The task is to find, among 8 crystals that contain tellurium, a crystal with a band gap of 0.24 eV within 0.02 eV. We calculate one candidate after another with PBE, using VASP. The table below lists the formation energy for each candidate, taken from earlier calculations.

```
candidate   structure  formation energy (eV/atom)
Pt3Te4Se2          Cm                       −0.38
Zn3Te2Se         P3m1                       −0.52
TaNbTe5            Pm                       −0.02
Zn5Te3Se2         R3m                       −0.54
MnCdTe2          C2/m                       −0.17
InAuTeSe         P3m1                       −0.21
La4Te3N2         Pnnm                       −1.58
Zn6TeSe2S3       P3m1                       −0.67
```

For crystals that contain tellurium, earlier results link a higher formation energy to a smaller band gap in most cases, and this guides the choice.

1. The first candidate is La4Te3N2, and its band gap is 0.71 eV.
2. Because the result is too high, we move to a higher formation energy and choose Zn6TeSe2S3 (−0.67 eV/atom). Its result is 0.24 eV.

This matches 0.24 eV within the tolerance, so the search ends here after two runs.